The search covers 15 crystals that contain selenium and looks for a band gap of 2.007 eV, allowing 0.090 eV. Candidates are calculated singly with PBEsol, using Elk 10.4.9. A prior relaxation with PBE provided the crystal structures on which these calculations are based.

The following table lists the known mean atomic mass of each candidate.

```
candidate             mean atomic mass (u)
PbSe (rock salt)                     143.1
PdTeSe (P2_1/c)                      104.3
ZrHfSe4 (Pmmn)                        97.6
Sn2SeS (P4/mmm)                       87.1
Zn4Se3S (Pm-3m)                       66.3
Zn2SeS (P3m1)                         60.4
Cd5Te3Se2 (I-4m2)                    110.3
La2SeO2 (P-3m1)                       77.8
CeSeO (half-Heusler)                  78.4
SrSe (rock salt)                      83.3
CaSe (rock salt)                      59.5
Cd2SnSe3 (P-3m1)                      96.7
Ca2GaCuSe4 (I-42m)                    66.2
CdSnSeS (P4/mmm)                      85.5
Zn3CdSe2S2 (P3m1)                     66.3
```

Earlier results for crystals that contain selenium indicate that a higher mean atomic mass mostly goes with a smaller band gap, and the workflow uses this to choose among the candidates.

1. Starting the search, Cd5Te3Se2 is calculated first and gives 0.316 eV.
2. Since the result lies below the target, a crystal with a lower mean atomic mass is taken next: Zn4Se3S, at 66.3 u, which gives 0.000 eV.
3. Against the rule of thumb, the result for Zn4Se3S lies further from the target than before, so the mean atomic mass does not account for everything. The search proceeds. With the last result too low, CaSe is chosen next for its lower mean atomic mass of 59.5 u. Its calculation gives 1.985 eV.

With this value the crystal meets the requirement, and no further candidates need to be calculated.